# Reaching a set strain normal to the plane in Ba2SrTi3O9 (Cm) by varying the biaxial strain in the (001) plane

I looked for the biaxial strain in the (001) plane at which the strain normal to the plane of Ba2SrTi3O9 (Cm) hits -0.188 % (tolerance 0.040 %), using MACE-MPA-0+D3(BJ) in MACE 0.3.16. Runs are only available at -1, -0.5, +0.5 and +1 %.

A first run at -0.5 % gives 0.184 %.

So far the result is too high. Because a crystal that is stretched in a plane usually gets thinner across it, the setting moves to +0.5 %, which gives -0.180 %. -0.180 % at +0.5 % is close enough to -0.188 %. That took two runs.